The aim here is to find the biaxial strain in the (0001) plane at which the density of GaGe2SbTe5 (P3m1) reaches 6.411 g/cm³, to within 0.010 g/cm³. This was done with calculations using rev-vdW-DF2 in VASP 6.6.1. In practice, runs were possible at the following settings and no others: -2.4, -1.2, 0, +1.2 and +2.4 %.

At 0 %, the first calculation gives 6.334 g/cm³. It is known that stretching a crystal usually lowers its density. As the result up to this point was too low, this pointed towards -2.4 %, which gave 6.487 g/cm³.

The last two runs, joined by a straight line, point to about -1.2 %. At -1.2 %, the closest setting to that, the value is 6.405 g/cm³. This is within the tolerance, so the search ended here.